I search 12 crystals that contain indium for a mean nearest-neighbour distance of 2.674 Å, within 0.040 Å, calculating each candidate in turn with SevenNet-0 in SevenNet.

For every candidate, the mean atomic mass is known in advance and given below.

\begin{tabular}{lrr}
\hline
candidate & structure & mean atomic mass (u) \\
\hline
Sc3InO6 & R3 & 34.6 \\
GaIn4As5 & Imm2 & 90.4 \\
In2Os2O7 & Fd-3m & 65.6 \\
In3Ag5O4 & Pm & 79.0 \\
Li6AlIn5 & P3m1 & 53.6 \\
InSb & rock salt & 118.3 \\
Y3AlIn2N6 & P3m1 & 50.6 \\
InSn & CsCl type & 116.8 \\
GaIn4As2P3 & I-4m2 & 77.2 \\
NbInO4 & P2/c & 45.3 \\
KInSe2 & I-42d & 78.0 \\
In3SbAsP & Imm2 & 95.4 \\
\hline
\end{tabular}

Among crystals that contain indium, a higher mean atomic mass has mostly gone with a larger mean nearest-neighbour distance in earlier results, and this guides my choice. The search begins with GaIn4As2P3. Its mean nearest-neighbour distance is 2.557 Å. Too low, so I move to a higher mean atomic mass and pick GaIn4As5 (90.4 u). The result is 2.606 Å. Drawing a straight line through the last two points, I expect the target near a mean atomic mass of 108.7 u. I take InSn, at 116.8 u the nearest one left, and get 3.291 Å. From the last two results, a linear estimate puts the target at a mean atomic mass of about 93.0 u. Among the remaining crystals, In3SbAsP is closest with 95.4 u. It gives 2.674 Å. This crystal meets the target, and I end the search.